### Search for a target band gap among crystals that contain gallium

Which of 13 crystals that contain gallium has a band gap of 0.36 eV, within 0.06 eV? To answer this, the band gap is computed with PBE, using Quantum ESPRESSO, for one candidate at a time.

The table lists each candidate together with its mean atomic mass, which is already known.

| candidate | structure | mean atomic mass (u) |
|---|---|---|
| Ga2In3Sb4P | R3m | 100.2 |
| Zn3Ga2GeO8 | Cm | 38.3 |
| Al2GaN3 | Pm | 27.6 |
| GaIn2Sb3 | Cmc2_1 | 110.8 |
| MnGaNiAg | P4mm | 72.8 |
| Al4Ga4P3N5 | Pm | 34.4 |
| Sc3Ga2N5 | R-3m | 34.4 |
| GaPb4 | I4/mmm | 179.7 |
| AlGa3Sb2P2 | Amm2 | 67.7 |
| GaIn3P4 | R3m | 67.3 |
| Al3Ga3Bi2SbAs3 | Cm | 87.9 |
| ScGaInN3 | P2_1/m | 45.3 |
| ZnGa2S4 | Ama2 | 47.6 |

The choice is guided by earlier results for crystals that contain gallium, in which a higher mean atomic mass was mostly accompanied by a smaller band gap.

The first calculation is made for Ga2In3Sb4P and yields 0.00 eV.

The value falls short of the target. The next choice is Al3Ga3Bi2SbAs3, which has a lower mean atomic mass of 87.9 u, and the calculation gives 0.00 eV.

This is too low, so the next candidate should have a lower mean atomic mass: MnGaNiAg, with 72.8 u. It gives 0.00 eV.

Because the last result is too low, the search moves to a crystal with a lower mean atomic mass, namely ZnGa2S4 (47.6 u). The result is 1.39 eV.

A straight line fitted to the previous two results reaches the target at a mean atomic mass of about 66.3 u. Of those not yet calculated, GaIn3P4 (67.3 u) comes nearest and yields 0.38 eV.

That result is within the tolerance, so this is the crystal that was sought.